The aim is to find which of 12 films with (11-20) faces has an electron affinity of 2.90 eV, to within 0.05 eV. The electron affinity is calculated with PBE in GPAW, one candidate at a time. Each structure had first been relaxed with PBEsol.

Values of the band gap for all candidates, obtained in earlier calculations, are collected in the table below.

```
candidate            crystal structure                    film  band gap (eV)
AlGaInP3(11-20)                   P3m1                   7.9 Å           1.38
Ga3AsP2(11-20)                    P3m1                   7.8 Å           1.13
Al4Ga2Bi3Sb3(11-20)                  –  9 Å, Bi at the surface           0.50
Ge2TeS(11-20)                      R3m                   8.0 Å           0.78
Ga2InSb2As(11-20)                 P3m1                   6.5 Å           0.18
LiCrPBr(11-20)                    P3m1                   7.0 Å           0.24
ZnS(11-20)                    wurtzite                   3.8 Å           3.41
Al2GaInP4(11-20)                  P3m1                   7.8 Å           1.90
Al3SbAs2(11-20)                   P3m1                  10.3 Å           0.55
InBP2(11-20)                      P3m1                   3.6 Å           0.87
MgSnO3(11-20)                      R-3                  10.6 Å           1.30
InAgTeS(11-20)                     R3m                   4.0 Å           2.56
```

Previous work on films with (11-20) faces shows that a larger band gap usually goes with a smaller electron affinity. Within films with (11-20) faces, this serves as a guide when choosing which candidate to calculate.

1. The search starts with Ga2InSb2As(11-20), which gives 4.41 eV.
2. Since the result exceeds the target, InAgTeS(11-20) is chosen next for its larger band gap of 2.56 eV. Its value is 3.23 eV.
3. The last two results, taken on a straight line, point to a band gap of about 3.23 eV. Of those still untried, ZnS(11-20) (3.41 eV) lies closest, and it gives 2.88 eV.

This is the crystal sought, as its value is close enough to 2.90 eV.